This search goes through 13 crystals of three elements, one at a time, until one shows a mean nearest-neighbour distance of 2.45 Å within 0.03 Å. Method: MACE-MPA-0+D3(BJ) in MACE 0.3.16.

The mean atomic mass is already known for every candidate and is listed below.

```
candidate  structure  mean atomic mass (u)
SiGeS4        I4_1/a                    38
Mo2Se3S         P2/m                    77
ScInN2          R-3m                    47
LuGaO3          Imm2                    59
SnSeS           P2/m                    77
SI2O6           C2/c                    42
Al2Ga3Sb5      I-4m2                    87
Al6WO12          R-3                    28
Al3Sb2As        P3m1                    67
ZrPtS4          P2/m                    69
CdSe4S        Pmn2_1                    77
SiSn3O8         Immm                    43
GaInP2        Pmn2_1                    62
```

The choice follows earlier results for crystals of three elements: those with a higher mean atomic mass mostly have a larger mean nearest-neighbour distance as well. The first candidate is SiGeS4. Its mean nearest-neighbour distance comes out as 2.16 Å. That is below the target, so the next candidate should have a higher mean atomic mass: LuGaO3, whose mean atomic mass is 59 u. It gives 2.00 Å. Contrary to the rule of thumb, LuGaO3 moved away from the target, so the mean atomic mass is not all that matters. The search continues. Since the value is too low, Al2Ga3Sb5 is tried next for its higher mean atomic mass of 87 u. It gives 2.65 Å. Since the value is too high, Mo2Se3S is tried next for its lower mean atomic mass of 77 u. It gives 2.47 Å. The search ends here, with this crystal as the answer.